### Substitution energy across bismuth-doped crystals: finding a crystal with a set value

Suppose a substitution energy of 4.303 eV is required, within 0.200 eV. Which of 13 bismuth-doped crystals provides it? We calculate candidates one at a time, using UPET with PET-OMat-S. Earlier calculations give the following values of change in volume per atom for the candidates.

\begin{tabular}{lrrr}
\hline
candidate & crystal structure & defect & change in volume (\%) \\
\hline
TaSi4C5 & P3m1 & Bi-doped, cell of 40 atoms & 1.8 \\
Ni8Si3Ge5 & Pm & Bi-doped, cell of 32 atoms & 3.0 \\
LaSbTe & P4/nmm & Bi-doped, cell of 24 atoms & 0.7 \\
SiGeSnN4 & Pm & Bi-doped, cell of 28 atoms & 2.7 \\
Cu2ZnSnSe4 & I-42m & Bi-doped, cell of 32 atoms & 1.1 \\
TaNbVN3 & R3 & Bi-doped, cell of 24 atoms & 4.2 \\
Si2Ge3Sn & C222 & Bi-doped, cell of 24 atoms & 4.2 \\
TiSiC2 & P3m1 & Bi-doped, cell of 48 atoms & 2.5 \\
ZrHfN2 & P-3m1 & Bi-doped, cell of 32 atoms & 2.1 \\
Zn6TeSeS4 & P3m1 & Bi-doped, cell of 48 atoms & 0.0 \\
GeSn2C & P3m1 & Bi-doped, cell of 36 atoms & 2.2 \\
SiGeSn2 & R3m & Bi-doped, cell of 28 atoms & 1.4 \\
Cd2SiGeO6 & R3 & Bi-doped, cell of 40 atoms & 5.3 \\
\hline
\end{tabular}

For bismuth-doped crystals, a larger change in volume per atom mostly goes with a higher substitution energy, as earlier results show. We use this to choose.

Starting with Bi-doped Zn6TeSeS4, the calculation gives a substitution energy of 1.584 eV. Too low, then. Next is Bi-doped TaSi4C5, whose change in volume per atom of 1.8 % is larger, and it yields 4.331 eV. This is the crystal we were looking for, so the search ends.